The task is to find, among 12 crystals of space group Cm, a crystal whose effective electron mass is 0.181 mₑ to within 0.020 mₑ. Candidates are computed one by one with PBE in VASP. From earlier calculations, the candidates have these values of band gap:

| candidate | band gap (eV) |
|---|---|
| SiGeSnN4 | 1.1 |
| Sc2GeSnO7 | 3.4 |
| Al3SbAs2 | 0.6 |
| MgZnH3F | 1.8 |
| ScIn3O6 | 1.6 |
| ScGa2As3 | 0.5 |
| ScAlGaInS6 | 1.3 |
| In2GeSnO7 | 1.5 |
| Ge2SnTe2S | 0.6 |
| AlGa5N6 | 2.1 |
| Al7InP4N4 | 0.4 |
| Hg2Pb2Te3Se | 0.6 |

For crystals of space group Cm, previous results suggest that the effective electron mass is mostly larger where the band gap is larger. The choice is guided by this.

1. We calculate Hg2Pb2Te3Se first and obtain 0.103 mₑ.
2. Since this falls short, we choose a candidate with a larger band gap, namely SiGeSnN4 (1.1 eV). Its result is 0.184 mₑ.

The search is therefore over: this crystal meets the requirement.